Calculations with PET-OMAD-S in UPET were used to find the biaxial strain in the (010) plane at which the density of Hf2Ti3N5 (Immm) came to 9.49 g/cm³, to within 0.03 g/cm³. Runs were available for -1.5, 0, +1.5 and +3 %, and only for these.

A first run was made at 0 %. It gave 9.28 g/cm³. -1.5 % was run next and gave 9.51 g/cm³. It lay on the side indicated by physics, since stretching a crystal usually lowers its density and the value so far had been too low. Since this met the target within the tolerance, the search was complete after two runs.